## Progress on a search of crystals of space group P4/mmm that contain oxygen by maximum zone-centre phonon frequency without LO shift

The question is which of 12 crystals of space group P4/mmm that contain oxygen has a maximum zone-centre phonon frequency without LO shift of 395.29 cm⁻¹, within 20.00 cm⁻¹. We calculate the maximum zone-centre phonon frequency without LO shift with PBE in CP2K, one candidate at a time. Earlier calculations already give the volume per atom for every candidate. These values are collected here.

```
candidate	volume per atom (Å³)
BaPbO2	20.506
TiPbSO2	15.839
BaCaHf2O6	14.197
TiPbTeO2	19.088
Ca2ZrSnO6	13.990
SrZrTeO2	21.752
TiPbSeO2	16.960
CaTiTeO2	18.360
WSnO4	10.930
ZnCuO2	9.961
Sr2NbSbO6	15.028
Ca2TaBiO6	15.327
```

For crystals of space group P4/mmm that contain oxygen, previous results suggest that the volume per atom and the maximum zone-centre phonon frequency without LO shift tend to move in opposite directions: a larger volume per atom mostly means a lower maximum zone-centre phonon frequency without LO shift. The search makes use of this.

The first candidate is TiPbSeO2, and its maximum zone-centre phonon frequency without LO shift comes out as 350.55 cm⁻¹.

The result is below the target, which points to a crystal with a smaller volume per atom. Next is TiPbSO2 (15.839 Å³), giving 390.93 cm⁻¹.

With this value inside the tolerance, the search is complete and this crystal is the answer.